Among 10 crystals that contain gallium, one with a longitudinal speed of sound of 5.920 km/s (tolerance 0.080 km/s) is sought. Each candidate is calculated in turn at the PET-OMat-S level in UPET 0.3.1.

For all candidates the mean atomic mass is available in advance:

| candidate | mean atomic mass (u) |
|---|---|
| GaB3SbAs3 (R3m) | 56.1 |
| Ga5As2P3 (Cm) | 59.1 |
| Al2Ga3InN6 (Cm) | 38.5 |
| Ga4FeIr3 (Im-3m) | 113.9 |
| Al2GaIn3As3P3 (P31m) | 65.5 |
| AlGaIn6N8 (P3m1) | 56.1 |
| Ga2SiSe (I-42d) | 61.6 |
| Ba4Y2ScGaSe10 (Cm) | 90.6 |
| AlGa2InSb3As (Cm) | 90.2 |
| Al3Ga4As7 (R3m) | 63.2 |

Among crystals that contain gallium, a higher mean atomic mass has mostly been found together with a lower longitudinal speed of sound in earlier results. This trend is used to select candidates. The first candidate is Al2GaIn3As3P3. Its longitudinal speed of sound comes out as 4.876 km/s. Since the value is below the target, Al2Ga3InN6 is chosen next for its lower mean atomic mass of 38.5 u. It yields 7.460 km/s. Since the value is above the target, Ga2SiSe is chosen next for its higher mean atomic mass of 61.6 u. It yields 4.873 km/s. Too low. Moving to a lower mean atomic mass, the next run is GaB3SbAs3 (mean atomic mass 56.1 u), with a result of 5.891 km/s. This meets the target of 5.920 km/s, so the search ends with this crystal after four runs.